A series of rSCAN calculations in VASP was undertaken to establish the strain along [010] under uniaxial stress at which the volume per atom of Si2GeSnO8 (Pmmm) lies within 0.009 Å³ of 9.482 Å³. It should be noted that results can be obtained only at 0, +0.8, +1.6 and +2.4 %.

The initial run was made at 0 % and produced 9.288 Å³. The value obtained so far is too low. Since stretching a crystal usually gives it more volume, the next run was made at +1.6 %, which gives 9.411 Å³. A linear estimate from the last two results places the target at about +2.52 %. The run was made at +2.4 %, the closest setting available, and yielded 9.476 Å³. This value agrees with the target of 9.482 Å³ within the tolerance, and the search ends here.